The question was at which biaxial strain in the (0001) plane the strain normal to the plane of ZrMoN2 (R-3m) would reach 0.87 %, within 0.20 %, and we answered it with PBEsol calculations in VASP. Only the settings -1.5, -0.75, +0.75 and +1.5 % are admissible for the calculations.

At +1.5 %, the starting point, the calculation gave -1.65 %.

Since a crystal that is stretched in a plane usually gets thinner across it, and our value was too low, we went to -0.75 % next. It came out at 0.86 %.

That landed within the tolerance, which ended the search.